Which of 13 crystals with the zinc-blende structure has an effective hole mass of 0.209 mₑ, within 0.010 mₑ? We calculate the effective hole mass with WC in FLEUR, one candidate at a time. The structures used here were relaxed beforehand with PBEsol, another method. Earlier calculations give the band gap for every candidate, as shown in the following table.

```
candidate  band gap (eV)
SiGe               0.480
GaP                1.452
MgSe               2.501
ZnTe               1.202
CdSe               0.439
AlSb               1.132
BeS                2.921
SiC                1.285
BP                 1.145
GaAs               0.353
BAs                1.095
ZnSe               1.207
BeSe               2.472
```

Earlier results for crystals with the zinc-blende structure show that those with a larger band gap mostly have a larger effective hole mass. We can use this to guide our choice. Our first calculation is for BeS, with a result of 0.454 mₑ. The result is above the target. Following the rule of thumb, we move to a smaller band gap and choose GaP (1.452 eV), which gives 0.205 mₑ. We are now close enough to the target of 0.209 mₑ, and this crystal is the one we wanted.